Which of 11 crystals that contain zirconium reaches a bulk modulus of 241 GPa, within 5 GPa? We compute candidates one by one using PET-OMAD-S in UPET 0.3.1. Below, the table gives each candidate with its formation energy from earlier calculations.

```
candidate      structure  formation energy (eV/atom)
ZrWGe               Ima2                      -0.276
ZrAlAu      half-Heusler                      -0.589
ZrHfNbN3            Imm2                      -1.713
ZrPdSi2           Pmn2_1                      -0.744
Zr3Ti4N7            C2/m                      -1.914
ZrTi3Ge2            I4mm                      -0.728
ZrHf3Al2C2          P3m1                      -0.726
Zr2HfCN2            P3m1                      -1.681
ZrHf2In3C6          P2/m                       0.366
Zr4AgAu           P4/mmm                      -0.273
ZrHfTiN3           P-6m2                      -1.868
```

Among crystals that contain zirconium, a higher formation energy mostly goes with a lower bulk modulus, according to earlier results. The search uses this to pick candidates.

Zr4AgAu goes first, with a bulk modulus of 108 GPa. The result lies below the target. Next is Zr3Ti4N7, whose formation energy is lower (-1.914 eV/atom), and it yields 248 GPa. From the last two results, a straight line places the target at a formation energy of about -1.832 eV/atom. ZrHfTiN3, with -1.868 eV/atom, lies closest and yields 243 GPa. The result meets the target of 241 GPa, so this crystal is the answer.